Which strain along [001] under uniaxial stress gives TiMnZnO4 (Imma) a transverse strain of 0.233 % within 0.050 %? Runs with PBE in Quantum ESPRESSO answer this. Only the settings -1.5, -0.75, +0.75 and +1.5 % are available for runs.

At +1.5 %: -0.520 %.

As a crystal that is stretched in one direction usually shrinks across it, a value that is too low points to +0.75 %. That run gives -0.270 %.

A straight line through the last two results points to about -0.76 %. The nearest setting, -0.75 %, gives 0.249 %.

The search is complete after three runs, as this result lies within tolerance.

Below are all runs, in the order they were made.

| strain (%) | transverse strain (%) |
|---|---|
| 1.5 | -0.520 |
| 0.75 | -0.270 |
| -0.75 | 0.249 |